### Finding the pressure that gives TiAl (P4/mmm) a target lattice parameter c

For TiAl (P4/mmm) we ask which pressure gives a lattice parameter c of 4.032 Å within 0.007 Å. The answer comes from a series of MACE-MPA-0 calculations carried out in MACE. Our choice is restricted to 0, 5, 10, 15 and 20 GPa, because these are the only settings at which a run can be done.

We start at 0 GPa and obtain 4.082 Å. The current value is too high, and since pressure usually shortens the lattice parameters, we choose 5 GPa for the next run. It yields 4.033 Å. That is within the tolerance, and the search ends here.